I want to find which of 11 crystals of three elements has an effective hole mass of 0.607 mₑ, within 0.100 mₑ. I calculate the effective hole mass one candidate at a time with PBEsol in FLEUR. The geometries come from an earlier relaxation with PBE.

The band gap of each candidate is known from earlier calculations:

```json
[
  {"candidate": "YIn4N5 (I4/m)", "band gap (eV)": 0.361},
  {"candidate": "SrCeO3 (P3m1)", "band gap (eV)": 1.906},
  {"candidate": "LiZnN (P-43m)", "band gap (eV)": 0.715},
  {"candidate": "NaCuTe (P4/nmm)", "band gap (eV)": 0.515},
  {"candidate": "Ba3CdF8 (Pm-3m)", "band gap (eV)": 4.409},
  {"candidate": "Al3As2P (P3m1)", "band gap (eV)": 1.306},
  {"candidate": "LaLuO3 (I4/mcm)", "band gap (eV)": 2.269},
  {"candidate": "HfPtSi (half-Heusler)", "band gap (eV)": 1.256},
  {"candidate": "LiInTe2 (I4/mcm)", "band gap (eV)": 0.406},
  {"candidate": "Mg2ZnO3 (P-3m1)", "band gap (eV)": 2.835},
  {"candidate": "Sc3InN4 (C2/m)", "band gap (eV)": 0.936}
]
```

I rely on a trend seen in earlier results for crystals of three elements: those with a larger band gap mostly have a larger effective hole mass.

My first calculation is for Mg2ZnO3. The result is 1.045 mₑ. To bring the value down I go to a smaller band gap: LaLuO3 at 2.269 eV gives 0.819 mₑ. Drawing a straight line through the two most recent results, the target corresponds to a band gap of roughly 1.738 eV. Of the candidates left, SrCeO3 (1.906 eV) is nearest, and its result is 2.970 mₑ. SrCeO3 did not behave as the rule of thumb predicts and moved the value away from the target. I conclude that the band gap is not everything and continue. To bring the value down I go to a smaller band gap: YIn4N5 at 0.361 eV gives 0.570 mₑ. I stopped here, since this crystal fits the target of 0.607 mₑ.